This section determines the biaxial strain in the (001) plane that gives Sc3InN4 (C2/m) a mean nearest-neighbour distance of 2.219 Å, within 0.001 Å, from PBEsol calculations in VASP. The available settings are limited to -1.5, -1, -0.5 and 0 %.

Our starting point is 0 %, with a result of 2.231 Å. We know that stretching a crystal usually moves its atoms apart. As the present value is too high, the search continues with -0.5 % and obtains 2.225 Å. A linear estimate from the last two runs places the target near -1.00 %. We run the closest available setting, -1 %, and obtain 2.219 Å. This satisfies the tolerance, and the search concludes.